**Screening films that contain tellurium for a target ionisation energy**

Target: an ionisation energy of 6.37 eV, within 0.04 eV, among 10 films that contain tellurium. Each candidate is calculated in turn using LDA in VASP. Structures come from an earlier relaxation with r2SCAN.

Below is the band gap of each candidate, taken from earlier calculations.

| candidate | crystal structure | film | band gap (eV) |
|---|---|---|---|
| Cd5Te4Se(100) | I-4m2 | 9.1 Å | 1.2 |
| MgCdTe2(11-20) | P3m1 | 6.9 Å | 2.0 |
| GaTlTe2(100) | I4/mcm | 12.5 Å | 0.6 |
| Ge2TeSe(010) | Cm | 8.1 Å | 0.8 |
| Ge2Sb2Te5(010) | Cm | 6.0 Å | 0.7 |
| TlAgTe(010) | Pnma | 9.7 Å | 0.9 |
| Rb2TeCl6(111) | Fm-3m | 12.2 Å | 2.5 |
| Cd3Te2Se(010) | Imm2 | 20.2 Å | 0.7 |
| RbInTe2(101) | I4/mcm | 11.3 Å | 1.3 |
| BeCd4Te3Se2(010) | Cm | 8.7 Å | 1.5 |

Among films that contain tellurium, a larger band gap has mostly gone with a higher ionisation energy in earlier results. The choice follows this.

1. A first calculation, for BeCd4Te3Se2(010), gives 5.73 eV.
2. The last result is too low, so a crystal with a larger band gap comes next: Rb2TeCl6(111), at 2.5 eV. It gives 6.35 eV.

This crystal is the one sought, and the search ends.